Exercise: setting the uniaxial stress of BiSbS3 (R3m) by changing the strain along [1-100] under uniaxial stress

The goal is to find the strain along [1-100] under uniaxial stress that brings the uniaxial stress of BiSbS3 (R3m) to -2.124 GPa, with a tolerance of 0.200 GPa. Each run is a vdW-DF-cx calculation in SIESTA 5.4.2. In this exercise, calculations are limited to -3, -1.5, +1.5 and +3 %.

We start at +1.5 % and get 1.049 GPa. So far the value is too high. Since more stretching needs more tensile stress, the next run uses -3 %, which gives -2.117 GPa. That is close enough to the target of -2.124 GPa, and we stop after two runs.